### Screening sheets that contain oxygen by electron affinity

The search covers 11 sheets that contain oxygen and seeks an electron affinity of 6.256 eV, within 0.200 eV. Each step is one PBEsol calculation in GPAW 26.7.0.

The mean nearest-neighbour distance of each candidate is known from earlier calculations and listed below.

```
candidate  mean nearest-neighbour distance (Å)
ZnSeO4                                   1.778
CdPbO2                                   2.219
ZrHfO4                                   2.097
Pb4SO3                                   2.360
ZnTeO4                                   1.894
Bi2BrClO2                                2.572
WMoS2O2                                  2.137
Cs2O                                     2.821
Sb2BrClO2                                2.498
As2BrClO2                                2.097
NiCl2O8                                  1.510
```

Earlier results for sheets that contain oxygen show that those with a larger mean nearest-neighbour distance mostly have a smaller electron affinity. This guides the choice. First candidate: Bi2BrClO2, with 4.720 eV. To raise the result, the next crystal has a smaller mean nearest-neighbour distance: CdPbO2, 2.219 Å, giving 2.420 eV. CdPbO2 moved the result away from the target, against the rule of thumb. So mean nearest-neighbour distance is not all that counts. The search continues. Since the value is too low, the next candidate has a smaller mean nearest-neighbour distance: NiCl2O8, with 1.510 Å. Result: 6.276 eV. This matches the target of 6.256 eV, so this crystal is the one sought. The search ends after three runs.